### Which of the crystals of space group P4/mmm has the wanted maximum zone-centre phonon frequency without LO shift

The task is to find, among 14 crystals of space group P4/mmm, one whose maximum zone-centre phonon frequency without LO shift is 667.8 cm⁻¹, within 30.0 cm⁻¹. I calculate candidates one by one with MACE-MPA-0+D3(BJ) in MACE. For each candidate, the mean atomic mass is already known. The table gives it.

\begin{tabular}{lr}
\hline
candidate & mean atomic mass (u) \\
\hline
Ce3ZrO8 & 53.30 \\
BaSr2Zr3O9 & 48.68 \\
Ba2TiSnO6 & 53.72 \\
LiZr2BiO6 & 49.44 \\
SrTi2SnO6 & 39.81 \\
BaSc2HfO6 & 50.17 \\
ScPb2BiO6 & 76.43 \\
TiPbSO2 & 63.83 \\
Cs2BaPbBr6 & 108.98 \\
KLaSn2O6 & 51.14 \\
NaLaTi2O6 & 35.36 \\
Cs2BaPbI6 & 137.18 \\
Cs2BaPbCl6 & 82.30 \\
LuAl2BiO6 & 53.39 \\
\hline
\end{tabular}

The choice follows a trend from earlier results for crystals of space group P4/mmm: a higher mean atomic mass mostly comes with a lower maximum zone-centre phonon frequency without LO shift.

1. My first calculation is for LuAl2BiO6 and gives 788.8 cm⁻¹.
2. Since the result lies above the target, I pick ScPb2BiO6, whose mean atomic mass is higher at 76.43 u. It gives 653.1 cm⁻¹.

That is within the tolerance, so this is the crystal the search was for.